For TiTa (P4/nmm), we look for the biaxial strain in the (100) plane that gives a strain normal to the plane of −3.757 % (within 0.400 %). Calculations with r2SCAN in VASP will tell us. We can only run the calculation at a fixed set of settings. These are -3, -1.5, +1.5 and +3 %.

We begin with a run at −1.5 %. It returns 1.897 %.

Physics tells us that a crystal that is stretched in a plane usually gets thinner across it. The value is too high, so we step to +1.5 %. The result is −1.846 %.

From a straight line through the last two results, we expect the target near +3.0 %. The nearest setting on offer is +3 %. There we get −3.732 %.

That is within the tolerance, so the search ends.

For reference, the next table repeats each run from the text above, in the sequence in which the runs were carried out.

| strain (%) | normal strain (%) |
|---|---|
| −1.5 | 1.897 |
| 1.5 | −1.846 |
| 3 | −3.732 |